## Al2SbAs (P-4m2): finding the right strain along [001] under uniaxial stress for a target uniaxial stress

This search looks for the strain along [001] under uniaxial stress that brings the uniaxial stress of Al2SbAs (P-4m2) to -0.733 GPa (tolerance 0.100 GPa). Calculations use PBEsol in CP2K 2026.2. The available settings are limited to -2.4, -1.2, +1.2 and +2.4 %, and the answer must be sought among these.

First run at -2.4 %: -1.369 GPa. +1.2 % is the next setting to try, since the current value is too low and more stretching needs more tensile stress. It comes out at 0.745 GPa. Going by a linear estimate, about -1.3 %. The nearest setting is -1.2 %, giving -0.705 GPa. That is within the tolerance, so the search stops here after three runs.

For the record, every run described so far is listed below in the order it was done.

```
strain (%)  uniaxial stress (GPa)
-2.4                       -1.369
1.2                         0.745
-1.2                       -0.705
```